The task is to find a crystal among 11 crystals that contain selenium whose band gap is 0.64 eV. A deviation of 0.07 eV is allowed. We calculate one candidate after another with PBE in Quantum ESPRESSO 7.5.

Earlier calculations give the formation energy of every candidate. These values are listed below.

```
candidate           formation energy (eV/atom)
TaV2MoSe6 (R3)                          -0.563
TaSbSe5 (Cmcm)                          -0.040
Mg3Se2S (P-6m2)                         -1.218
Ba2SeI2 (Ibam)                          -1.905
AlAuSe2 (P3m1)                          -0.335
Sn2SeS (Pmm2)                           -0.414
Zn3HgTe2Se2 (P3m1)                      -0.423
Li3PSe4 (I-42m)                         -0.770
ZrHfGe2Se8 (P2)                         -0.612
Zn3Cd4Se7 (Imm2)                        -0.640
NaAgBi2P4Se12 (P1)                      -0.262
```

Among crystals that contain selenium, a higher formation energy mostly goes with a smaller band gap. This is known from earlier results. It guides the choice of candidates. First comes AlAuSe2. The calculated band gap is 0.00 eV. Too low. We move to a lower formation energy and choose Zn3Cd4Se7 (-0.640 eV/atom). The result is 0.59 eV. The search ends with Zn3Cd4Se7. Its value of 0.59 eV meets the target of 0.64 eV. It took two runs.